Question: which of 8 crystals that contain silicon has a bulk modulus of 154 GPa, within 4 GPa? We calculate the bulk modulus with PET-OMat-S in UPET, one candidate at a time.

Known formation energies of the candidates, from earlier calculations:

```
candidate	structure	formation energy (eV/atom)
CoIrSi2	Pmn2_1	-0.5866
PtIrSiGe	Pmn2_1	-0.5619
Si3Ge6C	Cm	0.2077
Si3Ge8SnPb2	Cm	0.1502
FeNiSi4	P4/mmm	-0.3581
Ni2PtRu2Si10	R3m	-0.3583
Si5Pb	P-1	0.2221
TiNbW2Si4	Pmm2	-0.2213
```

Earlier results on crystals that contain silicon link the two properties. Where the formation energy is higher, the bulk modulus is mostly lower, and this guides which candidate to try. First candidate: Si5Pb. Its bulk modulus comes out at 68 GPa. The result is below the target, so we move to a lower formation energy. FeNiSi4 has −0.3581 eV/atom and gives 144 GPa. The last two results, on a straight line, point to a formation energy of about −0.4344 eV/atom. Ni2PtRu2Si10 is closest with −0.3583 eV/atom and gives 148 GPa. Too low. So next a crystal with a lower formation energy: PtIrSiGe, whose formation energy is −0.5619 eV/atom. It gives 180 GPa. After four runs, the search ends without a match. The rule behind the search, together with the results, puts the formation energy of the wanted crystal between −0.5619 eV/atom and −0.3583 eV/atom, and no candidate we have not yet tried lies in that interval. The nearest result was for Ni2PtRu2Si10, with 148 GPa.